**Setting the volume per atom of Ir2SiGe (P2_1) through the biaxial strain in the (001) plane**

The task is set for Ir2SiGe (P2_1). At which biaxial strain in the (001) plane does its volume per atom come to 14.18 Å³, within 0.02 Å³? Calculations with PBE in VASP 6.6.1 are used to answer this. Available settings: -1.5, -0.75, 0, +0.75 and +1.5 %. No other settings can be run.

A first run at 0 % gives 14.25 Å³.

The present value is too high. The side to search is set by a known relation: stretching a crystal usually gives it more volume. Accordingly -0.75 % is used. It yields 14.17 Å³.

The tolerance is met, so no further runs are needed.